Finding the biaxial strain in the (001) plane that gives MgZnO2 (P-4m2) the wanted in-plane stress

Task: find the biaxial strain in the (001) plane at which the in-plane stress of MgZnO2 (P-4m2) reaches −1.78 GPa, within 0.20 GPa. We answer this with PET-OMat-S calculations in UPET. You can run the calculation at -1.5, -0.75, +0.75 and +1.5 %, but at no other setting.

The first run is at +1.5 %. It gives 1.66 GPa. So far the result is too high. We use a known fact here: more stretching needs more tensile stress. This points to −0.75 %, which gives −0.88 GPa. From the last two runs, a straight line points to about −1.55 %. We use −1.5 %, the nearest available setting. The result is −1.81 GPa. The result is within the tolerance. The search is done.